**Biaxial strain in the (010) plane as a control parameter for the minimum direct gap of SnPb5Se6 (P2/m)**

The aim was to identify the biaxial strain in the (010) plane at which SnPb5Se6 (P2/m) has a minimum direct gap of 0.50 eV, within 0.01 eV. To this end, HSE06 calculations were carried out with VASP. The crystal structures had been relaxed beforehand with r2SCAN. No runs are possible at settings other than -0.8, 0, +0.8 and +1.6 %.

A value of 0.46 eV resulted from the initial run at 0 %. The value was too low. To establish the direction of the change, a further run was carried out at −0.8 %, which gave 0.42 eV. A linear estimate from the previous two runs suggests +0.80 %. Accordingly, +0.8 % was chosen as the nearest available setting, yielding 0.50 eV. The target of 0.50 eV is thus met within the tolerance, and the search was concluded after three runs.